Minimum direct gap of Zr2SiSnO8 (I-4m2) as a function of biaxial strain in the (001) plane

Runs with MS2 in VASP 6.6.1 are used to find the biaxial strain in the (001) plane at which Zr2SiSnO8 (I-4m2) reaches a minimum direct gap of 3.547 eV. A deviation of up to 0.006 eV is accepted. Structure relaxation was done separately, with PBE. Runs are possible only at -1, 0, +1 and +2 %.

First run: at 0 %, the value is 3.624 eV. The value is too high. With one point the direction is unclear. At +1 %, the second run gives 3.585 eV. A straight line through the last two runs reaches the target at about +2.0 %. The nearest available setting is +2 %. It gives 3.545 eV. This is within the tolerance of the target, 3.547 eV. The search ends here, after three runs.